## Finding the biaxial strain in the (0001) plane at which Ga5In3Te3Se5 (P3m1) reaches a chosen in-plane stress

Calculations with PBE+D3(BJ) in VASP 6.6.1 are used to find out which biaxial strain in the (0001) plane brings the in-plane stress of Ga5In3Te3Se5 (P3m1) to -2.920 GPa, to within 0.200 GPa. No settings other than -3, -1.5, +1.5 and +3 % can be used in the calculations.

The search starts at +1.5 %, where the result is 1.060 GPa. The current result is too high. From physics it is known that more stretching needs more tensile stress. Following this, the next run used -1.5 % and gave -1.346 GPa. A straight line through the last two runs reaches the target at about -3.5 %. The nearest setting available is -3 %, which gives -2.877 GPa. With this value inside the tolerance, the search is finished.